We ask at which share of Si replaced by Ge the mean nearest-neighbour distance of SiO2 (P6_3/mmc) reaches 1.6072 Å, within 0.0030 Å, and answer this with r2SCAN+D3(BJ) calculations in the unnamed code. No settings other than 0, 25, 50, 75 and 100 % were considered in the runs.

At 0 %, the initial run returns 1.6004 Å. A value that is too low at the very end of the range leaves only one direction open. The search accordingly moves to 25 %, where the result is 1.6083 Å. This meets the target of 1.6072 Å within the tolerance, which concludes the search after two runs.